**Matching a required surface energy among films with (001) faces that contain arsenic**

Which of 11 films with (001) faces that contain arsenic has a surface energy of 1.75 J/m², within 0.03 J/m²? The surface energy is calculated with PBEsol in VASP 6.6.1 for one candidate at a time. From earlier calculations, the mean nearest-neighbour distances of the candidates are as follows.

| candidate | crystal structure | film | mean nearest-neighbour distance (Å) |
|---|---|---|---|
| PdPtAs4(001) | P2_1/c | 6.0 Å | 2.408 |
| Co2SbAsSe2(001) | P2_1 | 5.8 Å | 2.300 |
| NaMgAs(001) | P4/nmm | 14.2 Å | 2.824 |
| LiCoAs(001) | P4/nmm | 6.1 Å | 2.437 |
| SnAs(001) | rock salt | 14.3 Å | 2.783 |
| CdAs(001) | Pbca | 8.0 Å | 2.541 |
| BaNi2As2(001) | C2/m | 3.9 Å | 2.430 |
| Ga2AsP(001) | C2/m | 13.4 Å | 2.382 |
| PrAs(001) | rock salt | 5.9 Å | 2.910 |
| Na2CdFeAs2(001) | P-4m2 | 14.4 Å | 2.773 |
| ZrNi4As2(001) | P4_2/mnm | 3.7 Å | 2.373 |

Among films with (001) faces that contain arsenic, a larger mean nearest-neighbour distance has mostly gone together with a lower surface energy in earlier results, and the choice of candidates follows this trend. PrAs(001) is taken first, with a result of 0.77 J/m². To raise the value, a crystal with a smaller mean nearest-neighbour distance is needed. PdPtAs4(001), with 2.408 Å, gives 1.00 J/m². Since the value is too low, ZrNi4As2(001) is chosen next for its smaller mean nearest-neighbour distance of 2.373 Å. It yields 1.74 J/m². The result agrees with 1.75 J/m² within the tolerance, which identifies this crystal as the one sought.